## Target ionisation energy of KCaCO3F (P-6m2) and the corresponding thickness of a film with (11-20) faces

Calculations with WC in SIESTA were used to find the thickness of a film with (11-20) faces at which KCaCO3F (P-6m2) attains an ionisation energy of 5.419 eV, within 0.006 eV. The geometries were taken from an earlier relaxation with PBE. Calculations can be performed only at the following settings: 5.2, 7.7, 10.3 and 12.9 Å.

A first run was made at 12.9 Å and gave 5.459 eV. With the first run placed at the end of the range and its value found to be too high, the settings on one side were excluded. The calculation at 10.3 Å followed and gave 5.433 eV. The change was in the correct direction but insufficient. A run at 7.7 Å, further along, gave 5.418 eV. The target of 5.419 eV was thus met within the tolerance, and no further runs were made.